Phonon-limited resistivity at 300 K of In2Au (antifluorite) and the pressure required for a given value

Which pressure gives In2Au (antifluorite) a phonon-limited resistivity at 300 K of 5.32 μΩ cm, to a tolerance of 0.10 μΩ cm? Runs with PBEsol in the unnamed plane-wave code settle the question. The settings open to calculation are restricted to 0, 2, 4 and 8 GPa.

At 0 GPa, the starting point, the result is 7.63 μΩ cm. At the extreme setting used first, the value was too high. This leaves only the settings on one side to be tried. The run at 4 GPa gives 6.28 μΩ cm.

The straight line through the two most recent results meets the target at about 6.8 GPa. The nearest possible setting is 8 GPa, and it gives 5.26 μΩ cm. The result meets the target within the tolerance, and the search stops here, after three runs.